# Selecting among crystals that contain arsenic by transverse speed of sound

The aim is to find, among 10 crystals that contain arsenic, a crystal whose transverse speed of sound comes to 3.3 km/s within 0.1 km/s. The transverse speed of sound of one candidate at a time is calculated with PBE in VASP 6.6.1.

Earlier calculations give the volume per atom of each candidate, and these values are listed in the following table.

```
candidate     structure  volume per atom (Å³)
Al2AsP               Cm                22.142
CaCdAsBr           Pmm2                36.534
Al2Ga2SbAs2P         P2                24.431
Sn3As4            P-43m                28.857
AlIn2As2P          P3m1                26.429
Na3As          P6_3/mmc                25.399
Al3Sb2As           P3m1                27.970
AlGaIn2As2P2       Pmm2                24.922
TiAs          NiAs type                17.793
PtAs2              Pa-3                18.533
```

Earlier results for crystals that contain arsenic show that those with a larger volume per atom mostly have a lower transverse speed of sound, and this guided the choice of candidates.

The search begins with Al3Sb2As, and the calculation gives 2.8 km/s.

Being below the target, this calls for a smaller volume per atom. The next candidate is therefore Al2Ga2SbAs2P, whose volume per atom of 24.431 Å³ leads to 3.0 km/s.

Drawing a straight line through the two most recent results places the target near a volume per atom of 19.123 Å³. The nearest remaining candidate is PtAs2 (18.533 Å³), which yields 2.8 km/s.

Contrary to the rule of thumb, PtAs2 took the value further from the target. The volume per atom evidently does not decide the outcome by itself, and the search goes on. Being below the target, this calls for a smaller volume per atom. The next candidate is therefore TiAs, whose volume per atom of 17.793 Å³ leads to 3.3 km/s.

This crystal is therefore the one the search was looking for, found after four runs.